Goal: a minimum direct gap of 1.517 eV, within 0.070 eV. Candidates: 9 crystals of space group P-4m2 that contain sulfur. Method: WC in FLEUR, one candidate per run. The crystal structures were relaxed beforehand with a different method, PBEsol.

For every candidate, the mean atomic mass is already available:

```
candidate  mean atomic mass (u)
MgPbS2                     73.9
Cd2SeS                     84.0
ZnBeS2                     34.6
CdHgS2                     94.3
ZrHfS4                     66.3
CdZnS2                     60.5
MgHgS2                     72.3
Zn2SeS                     60.4
MgZnS2                     38.5
```

Earlier results for crystals of space group P-4m2 that contain sulfur show that a higher mean atomic mass mostly goes with a smaller minimum direct gap. We use this to choose.

The calculation for ZrHfS4 comes first. It gives a minimum direct gap of 0.759 eV. Below the target. The next candidate, CdZnS2, has a lower mean atomic mass of 60.5 u. It gives 1.340 eV. Draw a straight line through the last two results. It meets the target at a mean atomic mass of about 58.7 u. So we try Zn2SeS, whose mean atomic mass is 60.4 u. It gives 1.509 eV. This crystal matches the target. The search ends.